Which of 11 films that contain magnesium has an ionisation energy of 6.3 eV, within 0.1 eV? To find out, the ionisation energy is calculated with HSE06@PBE in GPAW for one candidate at a time. The crystal structures used here had been relaxed beforehand with PBE.

We begin from the band gap of the candidates, taken from earlier calculations and given in the table that follows.

```
candidate         crystal structure                   film  band gap (eV)
Sr2MgB2O6(100)                 C2/m                  8.0 Å            4.8
Mg2HF3(100)                       –  9 Å, H at the surface            5.7
Mg2PBr(11-20)                   R3m                  8.5 Å            1.9
MgWO4(001)                     P2/c                 10.0 Å            5.4
MgO(11-20)                 P6_3/mmc                  7.0 Å            4.5
MgS(001)                  rock salt                  7.8 Å            3.8
CaMgGe(110)            half-Heusler                  4.8 Å            0.9
Mg2SiSnN4(100)                  I-4                  4.7 Å            1.7
MgSiO3(0001)                    R-3                  9.1 Å            5.6
MgZn2CdO4(11-20)               P3m1                  5.0 Å            3.0
Mg3ZnO4(100)                 I4/mmm                  6.4 Å            3.9
```

The search is guided by a trend seen in earlier results for films that contain magnesium, namely that those with a larger band gap mostly also have a higher ionisation energy.

1. Starting with CaMgGe(110), we obtain an ionisation energy of 3.5 eV.
2. The result lies below the target, and we therefore turn to a crystal with a larger band gap: MgO(11-20), whose band gap is 4.5 eV. It gives 6.6 eV.
3. From a straight line through the two latest results, the target should be near a band gap of 4.2 eV. The nearest candidate left is Mg3ZnO4(100), at 3.9 eV, with a result of 6.2 eV.

This is close enough to the target of 6.3 eV, so this is the crystal we set out to find.